A wanted ionisation energy for GeSn2Se6 (single layer) by adjusting the biaxial strain in its plane

The question is which biaxial strain in its plane gives GeSn2Se6 (single layer) an ionisation energy of 6.17 eV, with a tolerance of 0.01 eV. r2SCAN calculations in VASP settle it. Only the settings -1, -0.5, 0, +0.5 and +1 % are available for calculation, and no values in between can be run.

The first run, at -1 %, gives 6.07 eV. The first run used the setting at one end of the range, and its result was too low. Only settings on one side remain, so the next run used -0.5 %, which gave 6.12 eV. The last two runs, joined by a straight line, point to about 0.00 %. At 0 %, the nearest available setting, the result is 6.17 eV. This is within the tolerance. The search is complete after three runs.